Picking one of the crystals of space group I4/mmm by its maximum zone-centre phonon frequency without LO shift

The question was which of 16 crystals of space group I4/mmm had a maximum zone-centre phonon frequency without LO shift of 612.5 cm⁻¹, within 20.0 cm⁻¹. We calculated the maximum zone-centre phonon frequency without LO shift one candidate at a time, with PET-OMat-S in UPET.

The mean atomic mass did not need calculating. It was known for all candidates, as follows.

```
candidate   mean atomic mass (u)
SrC2                        37.2
Nb8Cr                       88.4
Mg3SeS2                     36.0
Fe2NiPt                     91.4
GdV2Ge2                     80.9
Sr2CuI2Cl4                  70.5
Ru8W                       110.3
Y2Sc3N5                     38.3
Cu8Pt                       78.2
Zr2Au                      126.5
Ta3Nb2                     145.7
Zn4CBr4                     65.9
PrNi2Sb2                   100.4
Cu2Ir                      106.4
CuPdSn                      96.2
HoFe2Sn2                   102.8
```

Earlier results for crystals of space group I4/mmm showed a pattern. Those with a higher mean atomic mass mostly had a lower maximum zone-centre phonon frequency without LO shift. This guided the choice.

We started with HoFe2Sn2. It gave 221.9 cm⁻¹. Below the target. A crystal with a lower mean atomic mass was needed. We took Cu8Pt (78.2 u), which gave 229.4 cm⁻¹. The value fell short, so we moved to a lower mean atomic mass. Y2Sc3N5, at 38.3 u, gave 619.1 cm⁻¹. This was the one. It met the target of 612.5 cm⁻¹, and the search ended after three runs.